### SiGeO4 (P2_1): finding the right pressure for a target lattice parameter a

Take SiGeO4 (P2_1). Which pressure gives it a lattice parameter a of 4.6752 Å, to within 0.0300 Å? We'll find out by running PBEsol in VASP 6.6.1. Runs are possible at 0, 3, 6 and 12 GPa. That's the full list.

We start at 12 GPa. That gives 4.4949 Å.

Our value is too low. Because pressure usually shortens the lattice parameters, the next step is 6 GPa. It gives 4.6725 Å. That is inside the tolerance. We end the search after two runs.